Choice of strain along [100] under uniaxial stress to reach a specified minimum direct gap for Sc2Al2InN5 (Immm)

Using VASP 6.6.1 with r2SCAN+rVV10, a series of runs is made to locate the strain along [100] under uniaxial stress at which the minimum direct gap of Sc2Al2InN5 (Immm) matches 1.87 eV to within 0.02 eV. Structural relaxation was carried out separately, with r2SCAN, before the present calculations were run. It should be borne in mind that the workflow permits runs at -3, -1.5, 0, +1.5 and +3 % alone.

Starting at 0 % yields 2.01 eV.

This is above the target, and a single run does not show which way to move, so a second run is made at +3 %. It gives 2.22 eV.

Fitting a straight line to the last two results puts the target at roughly −2.0 %. The closest setting that can be used is −1.5 %, and it gives 1.88 eV.

That lies within tolerance of the target of 1.87 eV, and the search stops after three runs.